## Which of the crystals of space group P-3m1 has the wanted elastic constant C44?

Among 12 crystals of space group P-3m1, I look for one with an elastic constant C44 of 185.3 GPa, allowing 6.0 GPa either way. Each candidate is calculated separately with PET-OMAD-S in UPET. From earlier calculations I already know the mean nearest-neighbour distance of each candidate:

```
candidate   mean nearest-neighbour distance (Å)
Sn6SeS5                                   2.880
CsAu3Se2                                  2.653
TiNb2N3                                   2.147
Zr3CN2                                    2.278
ZnPb2Te2S                                 2.898
ZrCu2Bi2                                  2.708
Al2InPt                                   2.571
MgPb2S3                                   2.786
YNbBe2SiGe                                2.378
HfTaN2                                    2.239
CdPb2SeS2                                 2.859
Ga3Pt2                                    2.525
```

I choose the next candidate using a trend from earlier results: in crystals of space group P-3m1, a larger mean nearest-neighbour distance mostly comes with a lower elastic constant C44. First I calculate YNbBe2SiGe, which gives 118.1 GPa. Too low, so the next candidate should have a smaller mean nearest-neighbour distance. I pick TiNb2N3, with 2.147 Å, which gives 188.8 GPa. This is the crystal I was looking for, so the search ends here.